Which of 8 crystals that contain tin has a band gap of 2.7 eV, within 0.1 eV? Candidates were calculated one at a time using r2SCAN in GPAW. All calculations used structures previously relaxed at the PBEsol level. The table below gives the known mean atomic mass for every candidate.

\begin{tabular}{lrr}
\hline
candidate & structure & mean atomic mass (u) \\
\hline
CdSnPbCl6 & P312 & 72 \\
Mg2SnO4 & spinel & 33 \\
Cu2AgAuSn2 & I4mm & 112 \\
ZnAg2SnTe4 & I-42m & 114 \\
Sn2TeS & R-3m & 99 \\
Zn5SnS6 & P3m1 & 53 \\
NiCu2Sn & Amm2 & 76 \\
Zn2Sn2SeS3 & P3m1 & 68 \\
\hline
\end{tabular}

Earlier results for crystals that contain tin showed that those with a higher mean atomic mass mostly had a smaller band gap. This trend was used to choose the next candidate.

Run one was done for Zn2Sn2SeS3 and gave 0.8 eV. To bring the value up, a lower mean atomic mass was needed. Mg2SnO4, at 33 u, was calculated and returned 2.7 eV. This crystal satisfied the criterion, and the search was closed.